Which of 11 crystals that contain zinc comes to an effective hole mass of 1.068 mₑ, give or take 0.010 mₑ? To find out, LDA calculations in GPAW 26.7.0 are run for one candidate at a time.

The following table gives, for each candidate, the band gap obtained in earlier calculations.

| candidate | structure | band gap (eV) |
|---|---|---|
| ZnAl2Te4 | I-4 | 1.461 |
| Na2MgZnAs2 | P-4m2 | 0.564 |
| ZnBeS2 | P-4m2 | 2.832 |
| Zn3BeSeS3 | P3m1 | 2.435 |
| ZnCdSi2As4 | I-4 | 0.890 |
| MgSc4ZnO8 | F-43m | 3.627 |
| Zn2GaAgS4 | I-42m | 1.465 |
| ZnCu2SiSe4 | I-42m | 0.420 |
| MgZnSe2 | P6_3mc | 1.571 |
| Zn8SeS7 | P3m1 | 1.620 |
| ZnCdHgS3 | Imm2 | 0.566 |

Within crystals that contain zinc, previous results suggest that a larger band gap usually comes with a larger effective hole mass, so the band gap serves as a guide.

The first candidate is ZnAl2Te4, with a calculated effective hole mass of 0.273 mₑ. That is too low, so a crystal with a larger band gap is chosen next: MgSc4ZnO8, whose band gap is 3.627 eV. It gives 1.073 mₑ. The value is close enough to the target of 1.068 mₑ, so the search ends with this crystal.